## Finding the share of Sb replaced by As that brings LaSb (rock salt) to a chosen density

This search asks which share of Sb replaced by As gives LaSb (rock salt) a density of 6.337 g/cm³, to within 0.010 g/cm³. Each step is a PET-OMAD-S calculation in UPET. Each candidate setting must come from this list: 0, 25, 50, 75 and 100 %.

At 25 %, the calculation returns 6.255 g/cm³. We are below the target but cannot yet tell which way to move, so the next run uses 75 % and returns 6.150 g/cm³. Wrong direction. We switch to the other side with 0 % and obtain 6.339 g/cm³. That is within the tolerance, so the search stops here. An interpolation between the runs places exactly 6.337 g/cm³ near 0.6 %.